## Finding the share of H replaced by I that gives LiH (rock salt) a wanted longitudinal speed of sound

Here we search for the share of H replaced by I that gives LiH (rock salt) a longitudinal speed of sound of 3.423 km/s, within 0.100 km/s, using PBEsol in Quantum ESPRESSO 7.5. Only the settings 0, 25, 75 and 100 % are available for runs.

A first run at 0 % gives 10.741 km/s. The first result, taken at an end of the range, was too high. That leaves settings on one side only, so we go on with 75 %, which yields 3.448 km/s. That is close enough to the target of 3.423 km/s, and we are done after two runs.